The aim is to find the biaxial strain in the (001) plane at which WMoO6 (Fm-3m) has a density of 5.60 g/cm³, to within 0.03 g/cm³. Calculations were carried out with PBEsol in GPAW 26.7.0. The setting may take the values -2.4, -1.2, 0, +1.2 and +2.4 % and no others.

The first run, at −2.4 %, gives 5.97 g/cm³. The result up to this point is too high. Given that stretching a crystal usually lowers its density, the setting −1.2 % is taken next, and it gives 5.83 g/cm³. From a linear estimate based on the last two runs, about +0.8 % is expected to give the target. The calculation is therefore run at +1.2 % and returns 5.59 g/cm³. The result is within the tolerance, so no further runs are needed. The search required three runs in total.